For TiTa2NbC4 (R3m), we want to find the biaxial strain in the (0001) plane at which the in-plane stress comes to -4.395 GPa, within 0.900 GPa. We answer this with calculations using PET-MAD-S 1.6 in UPET. Only the following settings are open to us for calculations: -2, -1, +1 and +2 %. Any answer must come from one of these.

To start, we run the calculation at +2 %. It gives 8.291 GPa. The value so far is too high. We know that more stretching needs more tensile stress, so the next setting should lie on the side this points to. We try +1 %, which gives 4.130 GPa. A straight line through the last two runs reaches the target at about -1.0 %. The nearest setting available is -1 %, and it gives -4.211 GPa. That result lies within the tolerance, and we can stop here. The search took three runs.